Our question: at what biaxial strain in the (100) plane does the strain normal to the plane of HgCl (I4/mmm) reach -1.722 %, within 0.400 %? We answer it with r2SCAN+D3(BJ) calculations in GPAW. Runs are possible at -2, -1, +1 and +2 %, and at no other setting.

We begin with a run at +2 %. It returns -3.629 %. We are too low at the moment. Recall that a crystal that is stretched in a plane usually gets thinner across it. This points us to +1 %, which gives -1.846 %. This is within the tolerance, and the search ends. In total we made two runs.